Screening crystals that contain aluminium for a chosen value of the band gap

This section seeks, among 10 crystals that contain aluminium, one whose band gap is 1.149 eV within 0.050 eV. Each candidate is calculated in turn with PBE+U in Quantum ESPRESSO. Structural relaxation had already been done with PBEsol, and the calculations use those structures. The mean atomic mass is already known for every candidate and is listed below.

| candidate | structure | mean atomic mass (u) |
|---|---|---|
| AlGaAg2O4 | P-3m1 | 47.1 |
| MgZnAl4O8 | F-43m | 23.3 |
| AlGaCu2O4 | P-3m1 | 36.0 |
| Zn3AlInO6 | R3m | 39.4 |
| Al2CuAgSe4 | I-4 | 67.7 |
| AlAgSe2 | I-42d | 73.2 |
| AlFeBi2O6 | R3 | 59.7 |
| AlGaIn2O4 | P-3m1 | 48.8 |
| TaNbAl2O8 | Imm2 | 38.0 |
| AlCuSe2 | I-42d | 62.1 |

Within crystals that contain aluminium, earlier results show that the band gap is mostly smaller where the mean atomic mass is higher. This tendency guides the selection.

1. With AlCuSe2 as the first candidate, the result is 1.503 eV.
2. The result is too high, so the next candidate should have a higher mean atomic mass: Al2CuAgSe4, at 67.7 u, which gives 1.334 eV.
3. Next comes AlAgSe2, chosen for its higher mean atomic mass of 73.2 u because the last result was too high, and it yields 1.171 eV.

The tolerance is satisfied, which identifies this crystal as the one the search was looking for.